Goal of this search: an in-plane stress of -7.96 GPa for La2O3 (P-3m1), with a tolerance of 0.70 GPa. The setting varied is biaxial strain in the (0001) plane. Calculations use r2SCAN in the unnamed code. Only a limited set of settings is available. It consists of -3, -1.5, +1.5 and +3 %.

We start at -1.5 %. The result is -3.69 GPa.

Here the result is too high. It is known that more stretching needs more tensile stress. Following this, we try -3 %. It yields -7.83 GPa.

At -3 %, the result of -7.83 GPa meets the target. In total, two runs were made.